This search asks which biaxial strain in the (001) plane gives Nb2Pd3Se8 (Pbam) an in-plane stress of 0.4 GPa, to within 0.1 GPa. Each step is a PBEsol calculation in Quantum ESPRESSO 7.5. We can compute the crystal only at -2, -1, +1 and +2 %.

The first run, at +2 %, gives 0.8 GPa.

The current value is too high. It is known that more stretching needs more tensile stress, so the search shifts to -1 % and finds -0.5 GPa.

Drawing a straight line through the two latest points puts the target near +1.1 %. At +1 %, the nearest setting we can use, the value is 0.4 GPa.

The value falls inside the tolerance around the target, which ends the search after three runs.

Every run mentioned so far appears in the table below, listed in the order it took place.

```
strain (%)  in-plane stress (GPa)
2                             0.8
-1                           -0.5
1                             0.4
```